A target mean nearest-neighbour distance among crystals that contain vanadium

The target is a mean nearest-neighbour distance of 2.113 Å, with a tolerance of 0.030 Å, among 10 crystals that contain vanadium. Each candidate is calculated in turn with MACE-MPA-0 in MACE.

Below, each candidate is shown with its mean atomic mass, which is available in advance.

```
candidate         mean atomic mass (u)
VPt (P4/mmm)                     123.0
TiVS4 (I4_1md)                    37.8
ZrV2H4 (I4_1/a)                   28.2
Ta2V2CN3 (Fmm2)                   64.7
TaNb2VO10 (Pm)                    41.3
VNi2Sn (Heusler)                  71.8
TaVP2 (Imm2)                      73.5
V6CoCu (P-6m2)                    53.5
VMnAs2 (P-3m1)                    63.9
Ti2NbVN4 (R3m)                    37.0
```

Earlier results for crystals that contain vanadium show that those with a higher mean atomic mass mostly have a larger mean nearest-neighbour distance. This guides the choice of candidates.

For V6CoCu, the first candidate, the result is 2.578 Å. The result exceeds the target. Moving to a lower mean atomic mass, the next candidate is Ti2NbVN4 (37.0 u), which gives 2.106 Å. That makes it the crystal sought, and the search stops after two runs.